Let's find the pressure at which the lattice parameter c of Pd2PbO3 (Cmmm) hits 3.15 Å, within 0.02 Å. We use UPET 0.3.1 with PET-MAD-S 1.6 for each run. Keep in mind that runs are possible only at 0, 4, 8 and 12 GPa, and at no other setting.

First we try 8 GPa. The result is 3.24 Å.

The value so far is too high. We know that pressure usually shortens the lattice parameters, so the next setting should be on the side this points to. That is 12 GPa, and it gives 3.15 Å.

That falls within the tolerance, so we are done.